**Finding the strain along a shortest lattice vector under uniaxial stress that gives Sb4Te3Se3 (single layer) a target minimum direct gap**

The task is to find the strain along a shortest lattice vector under uniaxial stress that puts the minimum direct gap of Sb4Te3Se3 (single layer) at 0.799 eV, with a tolerance of 0.005 eV. We calculate with PBEsol, using FLEUR. Before these calculations, the structures had been relaxed with PBE. The available settings are 0, +0.75, +1.5 and +2.25 %. There are no runs at any other setting.

First run, at 0 %: 0.900 eV. Too high at an extreme setting means the search can only move one way. The next run uses +0.75 % and returns 0.873 eV.

A straight line through the last two runs reaches the target at about +2.81 %. The nearest available setting is +2.25 %, which gives 0.801 eV. This lies within the tolerance of the target, and the search is done.

The table below repeats each run from the text above, in chronological order.

```
strain (%)	minimum direct gap (eV)
0	0.900
0.75	0.873
2.25	0.801
```